Our aim was to find a candidate among 15 gold-doped crystals with a change in volume per atom within 0.100 % of 0.495 %. The calculations were done one crystal at a time in LAMMPS 22 Jul 2025 with EAM.

For each candidate, the distance to the site's neighbours is known from previous calculations:

| candidate | crystal structure | defect | mean distance to neighbours (Å) |
|---|---|---|---|
| AlAg | P2/m | Au-doped, cell of 32 atoms | 2.863 |
| Ag | hcp | Au-doped, cell of 36 atoms | 2.883 |
| Al5Cu | Cmmm | Au-doped, cell of 36 atoms | 2.843 |
| FeNi3 | I4/mmm | Au-doped, cell of 32 atoms | 2.560 |
| MgAg | P4/mmm | Au-doped, +1.5% biaxial strain in the (001) plane, cell of 32 atoms | 3.129 |
| ZrNi5 | F-43m | Au-doped, cell of 24 atoms | 2.828 |
| NiCu6Pt | P4/mmm | Au-doped, cell of 32 atoms | 2.586 |
| NiCu | P4/mmm | Au-doped, cell of 32 atoms | 2.562 |
| TaAl3 | Cu3Au type | Au-doped, cell of 32 atoms | 2.914 |
| FeNi6Pt | Fm-3m | Au-doped, cell of 32 atoms | 2.531 |
| Al3Ag | C2/m | Au-doped, cell of 36 atoms | 2.861 |
| Fe | fcc | Au-doped, cell of 27 atoms | 2.604 |
| CuPt | R-3m | Au-doped, cell of 32 atoms | 2.649 |
| Fe7Co | Im-3m | Au-doped, cell of 32 atoms | 2.522 |
| TaPd3 | I4/mmm | Au-doped, cell of 36 atoms | 2.834 |

Previous results for gold-doped crystals suggest that the distance to the site's neighbours and the change in volume per atom tend to move in opposite directions: a larger distance to the site's neighbours mostly means a smaller change in volume per atom. We let this guide our choice.

First we calculated Au-doped Al5Cu: 0.923 %. The value is above the target, so we picked Au-doped Ag, which has a larger distance to the site's neighbours (2.883 Å). Its result is -0.139 %. The linear estimate from the last two results is a distance to the site's neighbours of about 2.859 Å. We chose Au-doped Al3Ag, the nearest of those left at 2.861 Å, and got 0.098 %. That is where we had to stop. Our results and the search rule point to a distance to the site's neighbours somewhere between 2.843 Å and 2.861 Å, and none of the candidates left on the list sits in that range. Au-doped Al3Ag came closest, with 0.098 %.